This entry searches 8 crystals of space group Pmm2 for one with an effective electron mass of 0.37 mₑ, within 0.06 mₑ. Candidates are calculated one by one with GLLB-SC in GPAW. The crystal structures come from an earlier relaxation with r2SCAN.

Band gap for each candidate, from earlier calculations:

| candidate | band gap (eV) |
|---|---|
| YAgTeS | 1.0 |
| TaVO5 | 2.2 |
| HgPbSeS | 1.0 |
| ZnPbSeS | 1.2 |
| Sr2ZrTiO6 | 4.6 |
| Zn4TeSe2S | 1.7 |
| CdPbSeS | 1.9 |
| MgPbSeS | 1.7 |

The choice follows a trend seen in earlier results for crystals of space group Pmm2. There, a larger band gap mostly means a larger effective electron mass.

Zn4TeSe2S is calculated first. It gives 0.13 mₑ. Below the target. A larger band gap is needed, so CdPbSeS comes next, with 1.9 eV. Its result is 0.36 mₑ. CdPbSeS gives 0.36 mₑ, which meets the target. Total: two runs.